A series of PBE calculations in the unnamed code was undertaken to establish the share of Sr replaced by Ca at which the density of Sr (fcc) lies within 0.1 g/cm³ of 2.3 g/cm³. The runs are restricted to 0, 33.3, 66.7, 83.3 and 100 %, and no other settings are available.

The initial run was made at 83.3 % and produced 1.8 g/cm³.

As the value is too low and the direction of the dependence is not yet known, a second run followed at 100 %, with the result 1.6 g/cm³.

A linear estimate from the last two results places the target at about 42 %. The run was made at 33.3 %, the closest setting available, and yielded 2.4 g/cm³.

The tolerance is met, and the search is accordingly closed.

The following table records each of these runs in the sequence in which it was performed.

<table>
<tr><th>share replaced (%)</th><th>density (g/cm³)</th></tr>
<tr><td>83.3</td><td>1.8</td></tr>
<tr><td>100</td><td>1.6</td></tr>
<tr><td>33.3</td><td>2.4</td></tr>
</table>